**Adjusting biaxial strain in the (001) plane to reach a set mean nearest-neighbour distance in In4TeSe2S (Fmm2)**

At which biaxial strain in the (001) plane would the mean nearest-neighbour distance of In4TeSe2S (Fmm2) come to 2.7472 Å, within 0.0020 Å? This was determined by LDA calculations in VASP. The set of settings at which runs could be made was restricted to -4.5, -3, -1.5 and 0 %.

The search began at 0 %, which gave 2.7607 Å.

Because stretching a crystal usually moves its atoms apart, a result that was too high indicated which side to search next. The workflow ran -1.5 % and obtained 2.7461 Å. The tolerance was met at this point, and the search ended.